Finding a crystal with a chosen minimum direct gap among crystals that contain gallium

We have 13 crystals that contain gallium. We want one with a minimum direct gap of 0.4 eV, give or take 0.1 eV. Each candidate is calculated in turn with PBE in VASP. Earlier calculations give the mean nearest-neighbour distance of each candidate. The table lists these values.

```
candidate,structure,mean nearest-neighbour distance (Å)
Ga2O3,R-3,1.94
Zn2Al3GaO8,Cm,1.92
LiGaSeS,I2_12_12_1,2.38
Sc2AlGaN4,R3m,2.16
Y3Sc4GaN8,Pm,2.23
Sc3GaIn2N6,R3,2.07
AlGa4As5,I-4m2,2.49
AlGa4AsN6,P3m1,1.96
LiGaAsCl,I2_12_12_1,2.41
K2Li3GaO4,P2_1/c,2.08
BaGaAgF6,P312,2.08
LiGaO2,I4_1/amd,1.99
Ga2PbO4,Cc,1.93
```

Earlier results for crystals that contain gallium show a trend. Those with a larger mean nearest-neighbour distance mostly have a smaller minimum direct gap. We use this to guide the choice.

1. We start with AlGa4AsN6. The result is 0.8 eV.
2. Above the target, so we move to a larger mean nearest-neighbour distance. LiGaO2 (1.99 Å) yields 3.4 eV.
3. This goes against the rule of thumb: LiGaO2 lies further from the target. The mean nearest-neighbour distance alone does not decide the outcome. We go on. We are above the target. We pick a crystal with a larger mean nearest-neighbour distance. That is AlGa4As5, with 2.49 Å, and it gives 0.4 eV.

The target was 0.4 eV. This crystal meets it, so the search stops here.